The aim is to find the pressure that brings the minimum direct gap of Sr2ZrHfO6 (P4/mmm) to 3.59 eV with a tolerance of 0.01 eV. Calculations are carried out at the PBEsol level in GPAW. No settings other than 0, 5, 10 and 20 GPa were included in the calculations.

The search begins at 0 GPa, where the value is 3.53 eV. With the extreme setting yielding an insufficient value in the first run, the remaining candidates all lie on a single side. The subsequent calculation at 10 GPa returns 3.64 eV. A linear estimate from the two latest runs gives approximately 5.5 GPa. Running at the nearest available setting, 5 GPa, yields 3.59 eV. Agreement with 3.59 eV is thus achieved within the tolerance, concluding the search after three runs.